The target is a mean nearest-neighbour distance of 2.0304 Å for LaAlO3 (cubic perovskite), within 0.0010 Å. To find the strain along [001] under uniaxial stress that gives it, runs with PBEsol+D4 in the unnamed plane-wave code were made. At present, runs can be set up at -3, -2, -1 and 0 % only.

The search begins at 0 %, which gives 2.0340 Å. It is known that stretching a crystal usually moves its atoms apart. As the current value is too high, the next setting is -2 %, and it gives 2.0193 Å. The target lies between the results at -2 % and 0 %, so the next run is at -1 %, between them. It gives 2.0266 Å. Here no available setting meets the tolerance. The target of 2.0304 Å falls between the results for the adjacent settings -1 % and 0 %. The closest result is 2.0340 Å, from 0 %. On a straight line between the two, the target would lie at about -0.5 %.